### Searching among crystals that contain silicon for a given band gap

I wanted to find out which of 13 crystals that contain silicon had a band gap of 2.7 eV, within 0.2 eV. The candidates were calculated one at a time with HSE06@PBE in GPAW. The atomic positions and cell shapes came from an earlier relaxation with r2SCAN.

The following table lists the candidates with their mean atomic mass, which did not need to be calculated.

```
candidate     structure  mean atomic mass (u)
CsRbSiI5Br         Imm2                106.76
Si3Sn3N8             Pm                 39.46
MgCdSi2P4           I-4                 39.60
Si8Ge7C              C2                 46.57
Zr3Hf3Si2O16       F222                 46.72
Si3As3N          P6_3/m                 46.15
Zn2SiO4           I-42d                 31.83
Si3CO8             Fmm2                 18.69
SiGe2Sn3N8           Pm                 45.82
Si4GeSn          C222_1                 50.61
SiGeAs2O           P2_1                 53.31
Si3Sn2O10          Imm2                 32.11
BeSiN2             P3m1                 16.28
```

The choice was guided by earlier results for crystals that contain silicon, in which a higher mean atomic mass was mostly found together with a smaller band gap.

1. First, CsRbSiI5Br was calculated, giving a band gap of 1.0 eV.
2. Because the result was too low, the search turned to a lower mean atomic mass. SiGeAs2O, with a mean atomic mass of 53.31 u, gave 1.5 eV.
3. This was too low, so a crystal with a lower mean atomic mass was chosen next: Si3Sn3N8, whose mean atomic mass was 39.46 u. It gave 2.8 eV.

This matched the target of 2.7 eV, and the search was stopped.